# Density of CsCrP2Se7 (C2) as a function of pressure, and where it meets the target

For CsCrP2Se7 (C2), the aim is to find the pressure at which the density becomes 3.8 g/cm³, within 0.1 g/cm³. This was done with PBE, using VASP. I should say that runs are possible at 0, 0.5, 1, 1.5 and 2 GPa and at nothing in between.

At 0.5 GPa, the first calculation gave 4.0 g/cm³.

The value so far is too high. Since pressure raises the density, the next setting belongs on the side that corrects this, so I tried 0 GPa, which gives 3.8 g/cm³. With 3.8 g/cm³ at 0 GPa, the target is met. In all, this took two runs.